# Biaxial strain in the (010) plane required for a target volume per atom in SnPbF4 (C222_1)

Calculations with PBEsol in Quantum ESPRESSO 7.5 were used to find the biaxial strain in the (010) plane at which the volume per atom of SnPbF4 (C222_1) came to 17.86 Å³, to within 0.07 Å³. Runs were available for -2, -1, 0, +1 and +2 %, and only for these.

A first run was made at 0 %. It gave 17.54 Å³.
+1 % was run next and gave 17.90 Å³. It lay on the side indicated by physics, since stretching a crystal usually gives it more volume and the value so far had been too low.
This lay close enough to 17.86 Å³, and the search was ended after two runs.